The search is for one of 14 crystals of three elements with a band gap of 0.66 eV, give or take 0.04 eV. Each candidate is calculated in turn with HSE06 in VASP 6.6.1. For the geometry, an earlier relaxation with r2SCAN+D3(BJ) was used. Here is the known mean atomic mass for each candidate:

| candidate | structure | mean atomic mass (u) |
|---|---|---|
| In2TeSe | P-6m2 | 109.05 |
| Sn2Se3S | P2/m | 84.40 |
| MoTeS | R3m | 85.20 |
| SnSeS | Pm | 76.58 |
| Sb4Te5Se | Cm | 120.40 |
| W4Te3Se5 | P3m1 | 126.08 |
| SnSeS | Cm | 76.58 |
| Sc2Te2S | Cm | 75.43 |
| CrSiTe3 | R-3 | 92.58 |
| Pt4SeS7 | P3m1 | 90.31 |
| Sb4Se3S3 | P2_1/m | 82.01 |
| HfSeS | P-3m1 | 96.51 |
| Mo2Se3S | Imm2 | 76.81 |
| ZrTiS4 | P-3m1 | 44.56 |

Past results for crystals of three elements point the way, since a higher mean atomic mass in these crystals has mostly come with a smaller band gap.

We start with CrSiTe3, which comes out at 0.84 eV. The value lies above the target. A crystal with a higher mean atomic mass should help, so HfSeS (96.51 u) is next, giving 1.00 eV. The result for HfSeS moved away from the target, against the rule of thumb, so the mean atomic mass is not all that counts. The search goes on. Since the result exceeds the target, the next candidate should have a higher mean atomic mass. Sb4Te5Se, at 120.40 u, is selected and yields 0.36 eV. The linear estimate from the last two results is a mean atomic mass of about 109.20 u. That makes In2TeSe, with 109.05 u, the nearest remaining match, and it gives 0.70 eV. So In2TeSe, with 0.70 eV, is a crystal that meets the target. It took four runs.